# Tuning of the lattice parameter c of Zr3Hf2O10 (R-3m) by pressure

For Zr3Hf2O10 (R-3m), the pressure giving a lattice parameter c of 43.2594 Å within 0.0100 Å is located with LDA calculations in SIESTA 5.4.2. Calculations can be carried out only at 0, 2, 4 and 6 GPa.

A first run is made at 0 GPa, giving 43.4499 Å. It is known that pressure usually shortens the lattice parameters. With the current value too high, 2 GPa was therefore chosen next, and 43.3481 Å was obtained. The linear estimate based on the last two runs is 3.7 GPa. Taking the nearest available setting, 4 GPa, yields 43.2609 Å. This is within the tolerance, and the search ends.